Which of the crystals of four elements has the mean nearest-neighbour distance I need

This page records a search among 12 crystals of four elements for a mean nearest-neighbour distance of 2.00 Å (tolerance 0.02 Å). Calculations were done one by one with PBE in VASP.

Known mean atomic mass of the candidates:

```
candidate          mean atomic mass (u)
Hf4AlInC2 (P-6m2)                   110
Ti8Al4CN3 (P2/m)                     34
AlFe6PN2 (I-42m)                     42
LiScBi2O7 (C2)                       53
SrTiAl2O6 (P-3m1)                    29
SrZrSi2Ge2 (Imm2)                    63
ZrSnPb2O6 (Amm2)                     72
TiGeSn2Se8 (P-4)                     82
Si2Ge2SnC (Imm2)                     55
BaRu2PbO6 (Imm2)                     64
Si5Ge2SnC4 (Pm)                      38
CoNiPI (P3m1)                        69
```

I chose the next candidate using a trend from earlier results for crystals of four elements: where the mean atomic mass is higher, the mean nearest-neighbour distance is mostly larger as well.

I began with TiGeSn2Se8 and got 2.43 Å.

Since the result is above the target, I picked Si5Ge2SnC4, with a lower mean atomic mass of 38 u. Its result is 1.96 Å.

Linear estimate: mean atomic mass of about 42 u. Nearest candidate left: AlFe6PN2 (42 u), result 1.99 Å.

This crystal is the match, and the search is finished after three runs.